Finding the strain along [11-20] under uniaxial stress that gives Mg4ZnCdO6 (P-3m1) the wanted transverse strain

At what strain along [11-20] under uniaxial stress does the transverse strain of Mg4ZnCdO6 (P-3m1) come to -0.30 %, to within 0.06 %? I looked for it with SevenNet-0, run in SevenNet. Any run would have to use one of -2, -1, +1 and +2 %.

The first run, at -1 %, gives 0.29 %. Right now the value is too high. Since a crystal that is stretched in one direction usually shrinks across it, I moved to +1 %. The value there is -0.28 %. This one is within the tolerance. The search is finished.